### A crystal with a set longitudinal speed of sound among crystals of space group Pmm2

Which of 13 crystals of space group Pmm2 has a longitudinal speed of sound of 5.564 km/s, within 0.080 km/s? The longitudinal speed of sound is calculated for one candidate at a time, with PET-OMat-S in UPET 0.3.1.

The mean nearest-neighbour distance of each candidate is known from earlier calculations. The table below lists them.

```
candidate      mean nearest-neighbour distance (Å)
Co3Ni2Cu3                                     2.48
Al3In3Sb2AsP3                                 2.52
AlGaInAs3                                     2.53
Ga5BSb5As                                     2.57
HfTa2NbN4                                     2.24
ScCuTeS                                       2.47
TaVNi6                                        2.48
AlIn5As4P2                                    2.56
InAg6Sn                                       2.93
MnCo2Ni4Ru                                    2.52
MoGeSnC                                       2.19
In4SbAsP2                                     2.65
Ga2In2Sb3As                                   2.69
```

Guide for this search: among crystals of space group Pmm2, those with a larger mean nearest-neighbour distance mostly have a lower longitudinal speed of sound. This comes from earlier results.

First: TaVNi6. Result: 5.667 km/s. Too high. So the next pick has a larger mean nearest-neighbour distance. MnCo2Ni4Ru, with 2.52 Å, gives 5.559 km/s. This is the crystal the search was for. The search ends.